For Al4Ni2W3 (C222), the pressure giving a lattice parameter c of 6.6535 Å, within 0.0040 Å, was sought. The runs used PET-OMat-S in UPET 0.3.1. Runs were available for 0, 2.5, 5 and 7.5 GPa, and only for these.

The run at 7.5 GPa came first and yielded 6.6327 Å. The value so far was too low. Because pressure usually shortens the lattice parameters, the next run used 5 GPa, which gave 6.6550 Å.

With this the target of 6.6535 Å was met within the tolerance, and the search stopped. Interpolation between the runs put exactly 6.6535 Å at about 5.17 GPa.